This search looks for the share of Sr replaced by Ba that brings the lattice parameter b of Sr3Ca3Hg4 (Amm2) to 12.5227 Å within 0.0100 Å. All runs use MACE-MPA-0 in MACE 0.3.16. At present, the calculations can be carried out at 0, 33.3, 66.7 and 100 % only.

A first run at 33.3 % comes out at 12.6335 Å. As the value is above the target and the direction is not yet known, a run at 66.7 % follows. The result is 12.7401 Å. That step went the wrong way, so the next run is at 0 %, on the other side. It gives 12.5166 Å. This lies within the tolerance, so the search ends here.

The table below lists every run described above, in the order in which it was made.

```
share replaced (%)    b (Å)
33.3                12.6335
66.7                12.7401
0                   12.5166
```